# Which share of Ag replaced by Na brings the mean nearest-neighbour distance of AgBr (rock salt) to a set value?

The task is to find the share of Ag replaced by Na at which AgBr (rock salt) has a mean nearest-neighbour distance of 2.88 Å, within 0.01 Å. Calculations with PBEsol in VASP 6.6.1 provide the answer. For this task, you pick your runs from 0, 50, 75 and 100 % and from nothing else.

You start at 100 % and obtain 2.96 Å. The first value is too high, and the setting behind it already lies at the edge of the range. The remaining candidates all lie on one side, and 75 % comes next. It yields 2.92 Å. Drawing a straight line through the last two results puts the target near 50 %. The run at 50 %, the nearest setting, gives 2.88 Å. That meets the target within the tolerance. The search ends here, after three runs.